Sought: the strain along [001] under uniaxial stress at which SrAg2Hg (Cmcm) has a volume per atom of 25.276 Å³, within 0.009 Å³. Calculations with CHGNet 0.3.0 in the chgnet package. Calculations can be run at 0, +1.2, +2.4 and +3.6 % and at no other settings.

At +3.6 % the value is 25.341 Å³.

The value so far is too high. Since stretching a crystal usually gives it more volume, the next setting is +2.4 %, which gives 25.276 Å³. The search is complete after two runs, as this result lies within tolerance.